Adjusting strain along [0001] under uniaxial stress to reach a target uniaxial stress for Ag6TeSe5 (P3m1)

PBEsol calculations in VASP are used to find the strain along [0001] under uniaxial stress at which Ag6TeSe5 (P3m1) has a uniaxial stress of 1.01 GPa, to within 0.10 GPa. Calculations can be done at -1.5, -0.75, +0.75 and +1.5 % only.

Run 1 at -1.5 % yields -1.02 GPa. The last result is too low, and more stretching needs more tensile stress. The next run therefore uses -0.75 % and gives -0.51 GPa. On a straight line through the last two runs, the target falls at about +1.49 %. The run at +1.5 %, closest to that, gives 1.01 GPa. This is within the tolerance, so the search ends.